At which pressure does the mean nearest-neighbour distance of Th5Sb3 (P6_3/mcm) reach 3.144 Å, within 0.004 Å? This was determined with r2SCAN+D3(BJ)-ATM calculations in the unnamed plane-wave code. At 0, 2, 4 and 8 GPa, and at no other setting, runs could be performed.

The first run, at 0 GPa, gives 3.182 Å.
The value obtained so far is too high. Since pressure usually brings the atoms closer together, the next run uses 2 GPa, which gives 3.162 Å.
A linear estimate from the last two points puts the target near 3.8 GPa, so the next run is at 4 GPa, the closest available setting. It yields 3.144 Å.
The result meets the target of 3.144 Å within the tolerance, which ends the search.